The pressure that gives Zr3Ti2O10 (I4/mmm) a chosen density

At which pressure does the density of Zr3Ti2O10 (I4/mmm) reach 5.53 g/cm³? A deviation of 0.01 g/cm³ is allowed. The runs use MACE-MPA-0 in MACE 0.3.16. The settings at which a calculation may be performed are restricted to 0, 1.5, 3 and 4.5 GPa.

At 0 GPa, the first run yields 5.49 g/cm³. So far the result was too low. It is known that pressure raises the density. That pointed to 3 GPa as the next setting. The run gave 5.56 g/cm³. A linear estimate puts the target near 1.7 GPa. The nearest setting available is 1.5 GPa. There the result is 5.53 g/cm³. This is within the tolerance. The search ends here.